# Looking through crystals that contain silver for the right volume per atom

Which of 13 crystals that contain silver has a volume per atom of 19.84 Å³, to within 0.80 Å³? We calculate the volume per atom for one candidate at a time, using r2SCAN+D3(BJ) in VASP.

The table below lists the mean atomic mass of each candidate, which is already known.

| candidate | structure | mean atomic mass (u) |
|---|---|---|
| AgGaS2 | P-6m2 | 60.43 |
| Ag2O3 | Pn-3m | 52.75 |
| LiAg2Sb | Heusler | 86.11 |
| Ag3Au | Cu3Au type | 130.15 |
| AgBiS2 | R3m | 95.24 |
| AgSbP2Se6 | C2 | 76.54 |
| GaAgSeS | P-6m2 | 72.16 |
| Cs2AgBiBr6 | Fm-3m | 106.21 |
| ScAgO2 | P4/mmm | 46.21 |
| Ba6AgBiN2 | P-6m2 | 116.88 |
| Ga2Ag2TeSe3 | P3m1 | 89.96 |
| LiGaAg2 | Heusler | 73.10 |
| AlAgO2 | R-3m | 41.71 |

Earlier results for crystals that contain silver show that those with a higher mean atomic mass mostly have a larger volume per atom. We use this to guide our choice.

Our first calculation is for Cs2AgBiBr6, and it gives 35.74 Å³. We are above the target, so we go to Ag2O3, whose mean atomic mass is lower at 52.75 u. This gives 12.53 Å³. Using a linear estimate from the last two results, the target should lie at a mean atomic mass of about 69.59 u. The nearest candidate left is GaAgSeS, at 72.16 u, which gives 24.23 Å³. If we draw a straight line through the last two results, the target falls at a mean atomic mass of roughly 64.88 u. The closest remaining candidate is AgGaS2 (60.43 u), which gives 22.80 Å³. It is worth pausing to see why we stop here. The guiding rule, together with what we have calculated, tells us that mean atomic mass ought to lie between 52.75 u and 60.43 u. When we check the remaining candidates, none of them does. The best result we obtained was for AgGaS2, at 22.80 Å³, after four runs in all.